Target: a volume per atom of 14.27 Å³ for Si2GeO6 (C2), within 0.04 Å³. The biaxial strain in the (001) plane is varied in SevenNet-0 runs with SevenNet. The only available settings are 0, +1.2, +2.4 and +3.6 %.

The search starts at 0 %, which gives 13.70 Å³.

The current result is too low. This points to +2.4 %, because stretching a crystal usually gives it more volume, and the run at +2.4 % gives 14.24 Å³. With this result inside the tolerance, the search is complete.